Among 15 films with (100) faces, one with an ionisation energy of 7.59 eV to within 0.10 eV is sought. Each candidate in turn is calculated with LDA in SIESTA 5.4.2. The geometries come from an earlier relaxation with PBEsol.

For each candidate the band gap is already known from earlier work of this kind and appears in the table that follows.

| candidate | crystal structure | film | band gap (eV) |
|---|---|---|---|
| CsNa3O2(100) | C2/m | 6.7 Å | 1.112 |
| Al5As4P(100) | I-4m2 | 4.0 Å | 1.949 |
| AlGaInAs3(100) | Imm2 | 6.2 Å | 0.156 |
| Si2CN4(100) | Aea2 | 8.3 Å | 3.461 |
| LiGaS2(100) | Pmn2_1 | 13.3 Å | 2.192 |
| CsHF2(100) | I4/mcm | 15.3 Å | 6.394 |
| MgCdF4(100) | Cmmm | 7.0 Å | 3.662 |
| ZnGeN2(100) | Pna2_1 | 10.9 Å | 1.152 |
| HfO2(100) | Pca2_1 | 7.8 Å | 3.936 |
| Ga2AsCl(100) | Pmn2_1 | 8.0 Å | 1.228 |
| Sn4PbSe5(100) | I4/mmm | 8.5 Å | 0.687 |
| TaNO(100) | C2/m | 6.2 Å | 2.254 |
| HfVO4(100) | Cmmm | 6.5 Å | 0.171 |
| Ga2SeS(100) | Pmn2_1 | 7.5 Å | 1.256 |
| LiTaO3(100) | Cmcm | 13.2 Å | 3.538 |

For films with (100) faces, previous results indicate that the ionisation energy is mostly higher where the band gap is larger. The search uses this to select candidates.

1. The search starts with Al5As4P(100), which gives 5.68 eV.
2. The value falls short of the target, so the search moves to a larger band gap, taking HfO2(100) (3.936 eV). Its result is 7.41 eV.
3. The result is too low. The next candidate therefore has a larger band gap: CsHF2(100), at 6.394 eV, which gives 7.57 eV.

With this result the search is complete after three runs, and this crystal is the one sought.